At which strain along [100] under uniaxial stress does the mean nearest-neighbour distance of AlGaIn4P6 (Cm) reach 2.466 Å, within 0.001 Å? We answer this with calculations using PBEsol in VASP. The available settings are -3, -1.5, 0, +1.5 and +3 %, and runs can only be done at these values.

Our first run is at -1.5 %. It gives 2.455 Å. Our result is too low, so we need to move the setting. We know that stretching a crystal usually moves its atoms apart. That points us to +1.5 %, which gives 2.463 Å. If we draw a straight line through the last two results, it hits the target at about +2.6 %. We run the nearest available setting, +3 %, and get 2.466 Å. Good, that lies within the tolerance of the target value. The search ends here.